Finding the biaxial strain in the (001) plane that gives InBSb2 (P-4m2) the wanted mean nearest-neighbour distance

Here the target is a mean nearest-neighbour distance of 2.475 Å for InBSb2 (P-4m2), within 0.002 Å, and the quantity we vary is the biaxial strain in the (001) plane. Calculations are done with PET-OMAD-S in UPET. Keep in mind that calculations are available only at -2, -1, 0, +1 and +2 %, so the answer has to be one of these settings.

A first run at 0 % gives 2.456 Å. So far the result is too low. Recall that stretching a crystal usually moves its atoms apart. Following that, we try +2 % next and obtain 2.475 Å. This is within the tolerance, so the search stops here.